GeSe (rock salt): density controlled by pressure

Question: at which pressure does the density of GeSe (rock salt) reach 5.852 g/cm³, within 0.020 g/cm³? Calculations with PBEsol in ABINIT 10.8.3 answer it. The accessible settings are limited to 0, 1.5, 3, 4.5 and 6 GPa.

First run: 3 GPa, giving 6.100 g/cm³. 1.5 GPa is chosen next, because the value is too high and pressure raises the density. It gives 5.982 g/cm³. The last two runs give a linear estimate of about −0.2 GPa. At 0 GPa, the nearest available setting, the result is 5.856 g/cm³. This matches the target of 5.852 g/cm³ within the tolerance, so the search ends after three runs.